The task: find, among 13 crystals that contain sulfur, a crystal whose density comes within 0.1 g/cm³ of 3.7 g/cm³. The unnamed code computes one candidate after the other with rVV10.

The following table gives the known mean atomic mass of each candidate.

| candidate | mean atomic mass (u) |
|---|---|
| WSnTe2S2 (P3m1) | 103.64 |
| Hf3NbS8 (P-3m1) | 73.74 |
| Ge2SeS (Pm) | 64.07 |
| Ti2MnSe2S4 (P3m1) | 48.54 |
| Zr3TiSe4S4 (Cm) | 63.81 |
| ReMo3Se2S6 (Cm) | 68.70 |
| Mo2SeS3 (P3m1) | 61.18 |
| Ga2Fe2S5 (P-3m1) | 45.72 |
| VSnS4 (P2/m) | 49.65 |
| PbS (P4/nmm) | 119.63 |
| GaInS2 (P6_3mc) | 62.17 |
| MoTeS (Cm) | 85.20 |
| VGe2PS5 (P3m1) | 43.05 |

The search draws on a trend in earlier results for crystals that contain sulfur. Those with a higher mean atomic mass mostly show a higher density.

1. The search starts with GaInS2. Its density is 4.2 g/cm³.
2. Too high. We turn to Ti2MnSe2S4, whose mean atomic mass is lower at 48.54 u, and obtain 4.0 g/cm³.
3. Since the value lies above the target, we choose VGe2PS5 for its lower mean atomic mass, 43.05 u. Its result is 3.7 g/cm³.

This crystal fits the target, and the search finishes after three runs.